Which of 13 crystals of space group P6_422 has a band gap of 2.1 eV, within 0.2 eV? The band gap is calculated with r2SCAN in GPAW, one candidate at a time.

Known mean atomic masses of the candidates:

| candidate | mean atomic mass (u) |
|---|---|
| ZnTe | 96.49 |
| MgTe | 75.95 |
| AlPO4 | 20.33 |
| MoSi2 | 50.71 |
| HgTe | 164.09 |
| TaSi2 | 79.04 |
| TaIr2 | 188.46 |
| VSi2 | 35.70 |
| FePO4 | 25.14 |
| TaRu2 | 127.70 |
| GeO2 | 34.88 |
| CdTe | 120.00 |
| NbSi2 | 49.69 |

For crystals of space group P6_422, earlier results show mean atomic mass and band gap mostly moving in opposite directions. A higher mean atomic mass therefore points to a smaller band gap. For AlPO4, the first candidate, the band gap comes out as 6.3 eV. This is too high, so the next candidate has a higher mean atomic mass: TaRu2, at 127.70 u. It gives 0.0 eV. A straight line through the last two results puts the target at a mean atomic mass of about 91.91 u. Of the remaining candidates, ZnTe comes nearest, at 96.49 u, and gives 1.0 eV. A linear estimate gives a mean atomic mass of about 62.16 u for the target. Among those left, MoSi2 with 50.71 u is closest, and its value is 0.2 eV. Against the rule of thumb, MoSi2 lands further from the target. The mean atomic mass alone does not decide the outcome, and the search continues. A lower mean atomic mass should raise the result, so FePO4 (25.14 u) follows and gives 2.0 eV. This crystal is the one sought, and the search ends.